# Screening crystals of space group R3 that contain germanium to match a target volume per atom

In this example we had 12 crystals of space group R3 that contain germanium and wanted to find one with a volume per atom of 15.66 Å³, within 0.20 Å³. We calculated the volume per atom with PBE in GPAW 26.7.0, one candidate at a time.

The mean atomic mass of each candidate was known beforehand and is listed below.

```
candidate   mean atomic mass (u)
Ru4Ge3Pb                   103.7
Zn2GePbO6                   50.7
MgTi2GeO6                   28.9
CoNi3Ge4                    65.7
Cd2SiGeO6                   42.2
Ta3ZnMo3Ge                 121.1
SiGe7                       67.1
Co3IrSi3Ge                  65.7
Si3Ge3N8                    29.6
Ru4SiGe3                    81.3
Nb3V3GaGe                   71.7
MgZnSiGeO6                  28.6
```

Among crystals of space group R3 that contain germanium, a higher mean atomic mass had mostly gone together with a larger volume per atom in earlier results. This pattern helped us decide which candidate to try.

We started with Ru4SiGe3. Its volume per atom was 14.28 Å³.

The result was below the target. We therefore picked Ru4Ge3Pb, with a higher mean atomic mass of 103.7 u, and got 15.84 Å³.

This crystal met the target of 15.66 Å³ within the tolerance, so we stopped.